The Debye temperature as a search criterion across crystals of space group Im-3m

This search covers 11 crystals of space group Im-3m. We seek a Debye temperature of 214 K within 20 K. Each candidate is calculated in turn with PBE in the unnamed plane-wave code.

The table lists the mean nearest-neighbour distance of each candidate, taken from earlier calculations.

<table>
<tr><th>candidate</th><th>mean nearest-neighbour distance (Å)</th></tr>
<tr><td>Al3GaCo4</td><td>2.48</td></tr>
<tr><td>Ta4Co7Ge6</td><td>2.49</td></tr>
<tr><td>AlGa3Co4</td><td>2.49</td></tr>
<tr><td>Li4Mg3Bi</td><td>2.99</td></tr>
<tr><td>La4MgZn3</td><td>3.30</td></tr>
<tr><td>Al4CoRu3</td><td>2.58</td></tr>
<tr><td>La4Mg3Zn</td><td>3.39</td></tr>
<tr><td>Al3Ru4Ge</td><td>2.60</td></tr>
<tr><td>Li4MgHg3</td><td>2.88</td></tr>
<tr><td>Al4Co3Ru</td><td>2.51</td></tr>
<tr><td>W3MoO12</td><td>1.91</td></tr>
</table>

The choice follows a trend from earlier results for crystals of space group Im-3m: where the mean nearest-neighbour distance is larger, the Debye temperature is mostly lower.

1. First, Al3Ru4Ge: the Debye temperature is 492 K.
2. Since the value is too high, we try La4MgZn3. Its mean nearest-neighbour distance of 3.30 Å is larger. The result is 219 K.

La4MgZn3 yields 219 K, which meets the target. The search ends here.